I want to find, among 13 sheets that contain selenium, one with an interlayer binding energy of 0.49 J/m², within 0.01 J/m². I compute the candidates one after another with PBE+D3(BJ) in GPAW. Known values of the layer spacing, from earlier calculations, for each candidate:

| candidate | form | layer spacing (Å) |
|---|---|---|
| Bi2Te2Se | turned 180°, Te over Bi | 10.122 |
| BiAsTeSe2 | parallel, Te over Se | 10.457 |
| Al2TeSe | parallel, Se over Te | 9.000 |
| MoSeS | parallel, S over Mo | 6.160 |
| TiSe2 | turned 180°, Se over a deeper Se | 6.087 |
| PtSeS | parallel, S over Se | 6.071 |
| VTeSe | turned 180°, Se over V | 6.436 |
| GaInSe2 | parallel, Se over Se | 8.856 |
| ZrTeSe | turned 180°, Te over a hollow | 6.482 |
| HfTeSe | turned 180°, Te over Te | 6.474 |
| SbAsTeSe2 | turned 180°, Se over As | 9.591 |
| GaTlTeSe | turned 180°, Te over Ga | 8.371 |
| GeSe2 | parallel, Se over Se | 6.679 |

Among sheets that contain selenium, a larger layer spacing has mostly gone with a lower interlayer binding energy in earlier results. I let this guide my choice. The first candidate is SbAsTeSe2, which gives 0.41 J/m². The value is below the target. I move to GaTlTeSe, whose layer spacing is smaller (8.371 Å), and obtain 0.32 J/m². With GaTlTeSe, the value moved away from the target. This shows that the layer spacing is not the only thing that counts. I continue. With the result below the target, I go to a smaller layer spacing and calculate MoSeS (6.160 Å). It gives 0.53 J/m². I estimate with a straight line through the last two results that the target lies at a layer spacing of about 6.581 Å. The nearest remaining candidate, GeSe2 (6.679 Å), gives 0.24 J/m². Since the result falls short of the target, I choose VTeSe, with a smaller layer spacing of 6.436 Å. It yields 0.58 J/m². The last value is too high. I continue with ZrTeSe, whose layer spacing of 6.482 Å is larger, and get 0.48 J/m². That matches the target of 0.49 J/m² within the tolerance, and I stop after six runs.